**Matching a required effective electron mass within a set of crystals that contain magnesium**

Using SIESTA 5.4.2 at the revPBE+D3 level, I search 10 crystals that contain magnesium for an effective electron mass of 0.355 mₑ, with a tolerance of 0.010 mₑ, calculating one candidate at a time.

The band gap of each candidate is known from earlier calculations and is listed in the table below.

```
candidate	band gap (eV)
MgSiO3 (R32)	4.754
MgCd2Te2Se (P3m1)	0.732
MgZn2Te2Se (P3m1)	0.826
Mg6ZnCdS8 (Cmmm)	1.219
Mg6Te2SeS3 (P31m)	2.286
MgZnSi2O6 (R3)	4.047
Mg6ZnCdO8 (Cmmm)	1.944
Mg3Cd4HgSe8 (Pm)	1.210
Mg2CdHgI8 (Pm)	2.109
MgCdI4 (P2_1/m)	2.552
```

Among crystals that contain magnesium, a larger band gap has mostly gone with a larger effective electron mass in earlier results, and I rely on this to choose among the candidates.

For the first candidate, MgCd2Te2Se, the calculation gives 0.101 mₑ. Since the value is too low, the next candidate should have a larger band gap. I take MgZnSi2O6 (4.047 eV), which yields 0.349 mₑ. MgZnSi2O6 meets the target with 0.349 mₑ, reached after two runs.